**Which of the crystals that contain indium has the band gap we need**

Among 12 crystals that contain indium, the aim was to find one whose band gap is 3.063 eV, give or take 0.100 eV. Each candidate was calculated in turn with PBE, using FLEUR. The structures had already been relaxed with LDA before any of these calculations. The mean atomic mass of every candidate is already known and is listed below.

```
candidate   structure  mean atomic mass (u)
InBi3N4         Pm-3m                   100
Y3In5N8          Cmm2                    60
Ga5InSbN5        P3m1                    55
ScInO3            R-3                    42
InBiTeO2         I4mm                    97
Ga3InN4         Pm-3m                    48
AlGa2InO6          R3                    38
ScAlInN3         P3m1                    38
InAlN2            R3m                    42
Al2InSb2As      I-4m2                    81
GaIn2P3          Imm2                    65
GaInO3            R3c                    47
```

Among crystals that contain indium, a higher mean atomic mass usually goes with a smaller band gap, at least in earlier results. That steered which candidates I picked. First up was GaInO3, at 1.998 eV. The value falls short, which calls for a lower mean atomic mass. AlGa2InO6, with 38 u, gave 3.003 eV. So this is the crystal in question, and the search ended after two runs.